# Search among films that contain germanium for a wanted ionisation energy

Aim: among 15 films that contain germanium, find one with an ionisation energy of 9.64 eV, within 0.20 eV. Candidates are calculated one by one with PBE0@PBE in GPAW 26.7.0. Before these calculations, each structure was relaxed with PBEsol.

Band gap of each candidate, from earlier calculations:

```
candidate         crystal structure                     film  band gap (eV)
Al4GeO8(001)                   C2/m                   15.1 Å          4.634
Ca4SiGe(101)                 P4/mmm                   12.3 Å          1.849
ZnGeP2(110)                   I-42d                    7.7 Å          1.975
GeSnO4(100)                 P-42_1m                    6.9 Å          4.119
ZrGeSO3(001)                      –   10 Å, S at the surface          3.042
SiGeN2O(010)                     Cc                   11.3 Å          4.648
MgGeN2(100)                  Pna2_1                   13.7 Å          3.424
SiGeO4(001)                    P2_1                    7.0 Å          5.672
MgGeSe3(11-20)                  R3c                   13.2 Å          1.908
Si3Ge(11-20)                    R3m          7.8 Å, H-capped          2.474
Ge3TeSeS(11-20)                P3m1                    9.9 Å          1.554
Si2Ge2PN3O2(100)                  –   10 Å, P at the surface          3.726
Al2Ge2O7(001)                  C2/c                   13.7 Å          6.085
Mg2Ge(111)                        –  11 Å, Mg at the surface          1.531
GeO2(001)                  P4_12_12                    5.4 Å          4.813
```

For films that contain germanium, band gap and ionisation energy have mostly risen together in earlier results: a larger band gap, a higher ionisation energy. Candidates are picked accordingly.

The first candidate, Ge3TeSeS(11-20), gives 5.20 eV. Since the value is below the target, SiGeN2O(010) follows, with its larger band gap of 4.648 eV. It gives 7.90 eV. A larger band gap should raise the result. Candidate Al2Ge2O7(001) (6.085 eV) gives 9.66 eV. This crystal meets the target within tolerance, found after three runs. End of search.